### The pressure that brings Co4NiRh (P3m1) to a chosen density

Which pressure puts the density of Co4NiRh (P3m1) at 10.007 g/cm³, allowing 0.010 g/cm³ either way? Runs with PBEsol in VASP provide the answer. Runs were possible at a fixed set of values, namely 0, 2, 4 and 6 GPa.

The search begins at 0 GPa, which gives 9.924 g/cm³. The value stands too low at this point. Because pressure raises the density, the right move is clear. The search goes to 4 GPa. There it finds 10.085 g/cm³. Following a straight line through the last two points leads to about 2.1 GPa. The nearest setting on offer is 2 GPa, and it yields 10.005 g/cm³. This meets the target closely enough, and the search ends.

The runs are gathered in the table that follows. Their order matches the order in which they were made.

```
pressure (GPa),density (g/cm³)
0,9.924
4,10.085
2,10.005
```